This section searches 14 crystals that contain cobalt for one with a band gap of 3.095 eV, within 0.100 eV, calculating one candidate at a time with HSE03 in the unnamed code. Structural relaxation preceded the calculations and was done with r2SCAN. Below, each candidate appears with its known mean atomic mass.

```
candidate	structure	mean atomic mass (u)
ZrTiCo2Sb2	P-4m2	83.4
CoHO2	Pnnm	23.0
ZrTiCo2As2	P-4m2	67.8
ZrTiCo2P2	P-4m2	53.2
HfCo4Ge6	I-42m	77.3
SrCo2O3	Cmmm	42.2
ZrCoF6	Fm-3m	33.0
CaCo2Si4O12	C2	24.3
V2CoO4	spinel	32.1
Ga2CoO4	spinel	37.5
ZrTiCo2Bi2	P-4m2	112.5
CsLiCoF4	P4/mmm	39.3
Ti2CoNiO6	R3	30.9
Al2CoO4	spinel	25.3
```

Earlier results for crystals that contain cobalt show that those with a higher mean atomic mass mostly have a smaller band gap. This guides the choice of candidates. First comes ZrTiCo2Bi2, whose band gap comes out as 1.056 eV. The next candidate, ZrTiCo2Sb2, has a lower mean atomic mass (83.4 u), as the last result was too low. It gives 1.292 eV. Too low. Moving to a lower mean atomic mass, the next choice is ZrTiCo2P2 (53.2 u), which yields 1.602 eV. With the value below the target, CaCo2Si4O12 is tried next for its lower mean atomic mass of 24.3 u. The result is 2.464 eV. Since the result is too low, the next candidate has a lower mean atomic mass. CoHO2, with 23.0 u, gives 3.127 eV. The target of 3.095 eV is met within the tolerance by this crystal, and no further candidates are needed.